This search targets an effective hole mass of 0.444 mₑ, within 0.060 mₑ, among 12 crystals of space group Cm. Each candidate is calculated separately with PBEsol in SIESTA 5.4.2.

Previous calculations provide the following values of minimum direct gap for the candidates:

\begin{tabular}{lr}
\hline
candidate & minimum direct gap (eV) \\
\hline
Al7GaN8 & 3.91 \\
ScAlInN3 & 1.73 \\
NbVWO8 & 1.72 \\
Al7InN8 & 2.79 \\
YGaInN3 & 1.91 \\
Li3TaNb2O9 & 2.84 \\
Zn4TeSe3 & 1.05 \\
Zn6Cd2SeS7 & 1.65 \\
Al4SbAs2P & 0.98 \\
Al7BN8 & 4.08 \\
Zn2CdHgTe4 & 0.53 \\
Sc2AsN & 1.13 \\
\hline
\end{tabular}

Earlier results for crystals of space group Cm show that a larger minimum direct gap mostly goes with a larger effective hole mass, which guides the choice of candidates.

1. First, YGaInN3 is calculated, yielding 1.721 mₑ.
2. The result exceeds the target. We turn to Zn2CdHgTe4, whose minimum direct gap is smaller at 0.53 eV, and obtain 0.111 mₑ.
3. A straight line through the last two results puts the target at a minimum direct gap of about 0.82 eV. Of the remaining candidates, Al4SbAs2P comes nearest (0.98 eV) and gives 0.243 mₑ.
4. The last two results, joined by a straight line, point to a minimum direct gap of roughly 1.67 eV. Zn6Cd2SeS7, with 1.65 eV, is nearest among those left and returns 0.472 mₑ.

This is the crystal sought, and the search ends after four runs.